The aim is to find a crystal among 11 crystals of three elements whose effective hole mass is 0.404 mₑ, accurate to 0.030 mₑ. Candidates are run one at a time with SCAN in VASP 6.6.1.

The band gap of each candidate is already known from earlier calculations and is listed below.

| candidate | structure | band gap (eV) |
|---|---|---|
| HfSnO3 | P4mm | 1.650 |
| Si2GeC3 | P6_3mc | 2.225 |
| KAgI2 | P-3m1 | 2.755 |
| ScIn5N6 | P31m | 0.931 |
| Ca2TeSe | P4/mmm | 2.150 |
| Al4SbAs3 | P-43m | 1.007 |
| Al3BSb4 | P-4m2 | 0.337 |
| CsPbBr3 | cubic perovskite | 1.899 |
| Al4As3P | P-43m | 1.649 |
| AlInP2 | P3m1 | 1.752 |
| Mg4AsBr5 | P-62m | 2.399 |

In earlier work on crystals of three elements, the effective hole mass has generally been larger where the band gap is larger, so we pick candidates with that in mind. A first calculation, for Al4As3P, yields an effective hole mass of 0.283 mₑ. This is below the target, so we move to a crystal with a larger band gap, namely CsPbBr3 (1.899 eV), which gives 0.164 mₑ. For CsPbBr3, the result moves away from the target, which the rule of thumb did not lead us to expect. Other factors besides the band gap must play a part, so the search goes on. Since the value is too low, a crystal with a larger band gap comes next. That is Si2GeC3, at 2.225 eV, and it yields 0.549 mₑ. The linear estimate from the last two results is a band gap of about 2.102 eV. The closest remaining candidate is Ca2TeSe, at 2.150 eV, which gives 0.376 mₑ. The result meets the target of 0.404 mₑ, so this is the crystal we wanted.